Which of 13 crystals that contain nickel reaches a density of 5.015 g/cm³, to within 0.300 g/cm³? Candidates are calculated in turn with MACE-MPA-0 in MACE 0.3.16.

The search can draw on the mean atomic mass, which is known for every candidate:

```
candidate             mean atomic mass (u)
CoNiCu (C2)                             60
Ni2Si (antifluorite)                    48
Ti2NiPtSi2 (P2_1/m)                     68
CsNdNi4As4 (C2/m)                       81
HfCoNiSi2 (P4/nmm)                      70
FeNiPdPt (P4/mmm)                      104
Ti3Ni3Si2B (P-62m)                      43
TaNi3CuW (R3m)                         101
Mn2Ni3Pt3 (P4mm)                       109
CaNiO2 (R-3m)                           33
Co4NiSi10 (C2/m)                        38
Ti3Ni3Si2Ge (P-62m)                     50
NiIrGe2 (Pmc2_1)                        99
```

The choice is guided by earlier results for crystals that contain nickel: in these, a higher mean atomic mass mostly comes with a higher density.

Calculation starts with CoNiCu, whose density comes out at 8.904 g/cm³. The next candidate, CaNiO2, has a lower mean atomic mass of 33 u, chosen because the last result was too high. Its result is 4.708 g/cm³. The last two results, taken along a straight line, suggest a mean atomic mass of roughly 35 u. Among the candidates left, Co4NiSi10 with 38 u is the closest match and gives 4.888 g/cm³. The search therefore ends here, with this crystal as the one sought.